Which of 13 crystals of four elements has a formation energy of -1.1607 eV/atom, within 0.1000 eV/atom? The formation energy is calculated with PBEsol in the unnamed plane-wave code for one candidate at a time.

Previous calculations provide the volume per atom for all candidates.

```
candidate          volume per atom (Å³)
LiNbCoO4 (P4_322)                 10.68
ZrNbRuC (P-6m2)                   14.26
LuYAl2O6 (I-42m)                   9.89
TiPtSiGe (Pmn2_1)                 15.71
CrCoRuSi (F-43m)                  11.75
TiMo2SnSe8 (C2/m)                 22.27
KNaTa2O6 (P4/mmm)                 12.47
PdPt3TeSe3 (Pm)                   22.47
TaWSi2Ge2 (Amm2)                  14.61
AlCuSO (P2/m)                     12.95
TiTlCuN2 (P-4m2)                  16.08
Zr2Ta2ReW (C2/m)                  18.63
Ag3AuPd3Sb (Pmmm)                 16.31
```

Since earlier results for crystals of four elements mostly pair a larger volume per atom with a higher formation energy, the candidates are chosen accordingly.

The calculation for the first candidate, PdPt3TeSe3, yields -0.2274 eV/atom.

The result is too high. The next candidate therefore has a smaller volume per atom: Ag3AuPd3Sb, at 16.31 Å³, which gives -0.1970 eV/atom.

Against the rule of thumb, Ag3AuPd3Sb moved the value away from the target. The volume per atom alone does not decide the result, and the search continues. To bring the value down, a crystal with a smaller volume per atom is needed. KNaTa2O6, with 12.47 Å³, gives -2.7101 eV/atom.

A linear estimate from the last two results places the target near a volume per atom of 14.84 Å³. The closest remaining candidate is TaWSi2Ge2, at 14.61 Å³, which yields -0.2970 eV/atom.

A straight line through the last two results puts the target at a volume per atom of about 13.84 Å³. Among the crystals left, ZrNbRuC comes nearest, with 14.26 Å³, and it gives -0.4348 eV/atom.

Too high a result calls for a smaller volume per atom. The choice falls on AlCuSO, whose volume per atom is 12.95 Å³, and it gives -1.1989 eV/atom.

This crystal meets the target, and the search ends after six runs.